Our goal is a transverse strain of -0.183 % for SrTiO3 (cubic perovskite), within 0.040 %, and the setting we can change is the strain along [111] under uniaxial stress. We find it by running PBEsol calculations in GPAW. Only the following settings are open to us for calculations: -1.6, -0.8, +0.8 and +1.6 %. Any answer must come from one of these.

The first run, at +1.6 %, gives -0.388 %. Let us use what we know from physics. The current value is too low, and a crystal that is stretched in one direction usually shrinks across it. That points us toward +0.8 %, and the calculation gives -0.196 %. This is within the tolerance, so we stop. In total the search needed two runs.